The task here is to find the biaxial strain in the (010) plane that brings the volume per atom of Li3PO4 (Pnma) to 10.185 Å³, with a tolerance of 0.020 Å³. The answer comes from calculations with PBEsol using VASP. Calculations are available only at the following settings: 0, +1, +2 and +3 %.

The first run, at 0 %, gives 9.828 Å³. The value so far is too low. Since stretching a crystal usually gives it more volume, the next setting should lie on the side this indicates, so we try +1 %. It gives 9.940 Å³.

A linear estimate from the last two runs puts the target at about +3.2 %. The nearest setting we can use is +3 %, and it gives 10.174 Å³. This lies close enough to the target, and we stop here.